Finding the strain along [001] under uniaxial stress that gives Al2SiO5 (P-1) a target uniaxial stress

This entry searches for the strain along [001] under uniaxial stress at which Al2SiO5 (P-1) has a uniaxial stress of -4.3 GPa, within 0.8 GPa. All runs use rigid-ion Morse in LAMMPS. Runs are available only at -3, -1.5, +1.5 and +3 %.

The first run is at +1.5 %. It gives 3.8 GPa.

So far the value is too high. The search moves to -3 % because more stretching needs more tensile stress. Result: -7.8 GPa.

A straight line through the two latest runs meets the target at about -1.6 %. At -1.5 %, the nearest setting, the run gives -3.8 GPa.

That is close enough to -4.3 GPa. Search done after three runs.